**AlAs (zinc blende): reaching a target minimum direct gap by varying the biaxial strain in the (111) plane**

For AlAs (zinc blende), we look for the biaxial strain in the (111) plane that brings the minimum direct gap to 1.823 eV, allowing a tolerance of 0.020 eV. Each run is a PBE calculation in GPAW. The settings open to us are limited to -1, 0, +1 and +2 %, so only these can be considered.

Our starting point is +1 %. There the result is 1.558 eV. That lies below the target. To see which direction helps, we add a run at 0 %, and obtain 1.754 eV.

That step helped, though not enough, so we continue to -1 %. The result there is 1.819 eV. The result is within the tolerance of the target value, so no further runs are needed. In total the search took three runs.